This search sought the biaxial strain in the (0001) plane giving In2SeS (P-6m2) a mean nearest-neighbour distance of 2.595 Å, within 0.002 Å. All runs used PBE+D3(BJ) with GPAW. Runs were possible only at 0, +1, +2 and +3 %.

A first calculation at 0 % returned 2.592 Å.

The last value came out too low. As stretching a crystal usually moves its atoms apart, the appropriate side was clear, and +1 % produced 2.601 Å.

The target, 2.595 Å, was bracketed by 0 % and +1 % but not reached within the tolerance by either. Of the two, 0 % was closer and gave 2.592 Å. On a straight line between the results, the target fell at about +0.3 %.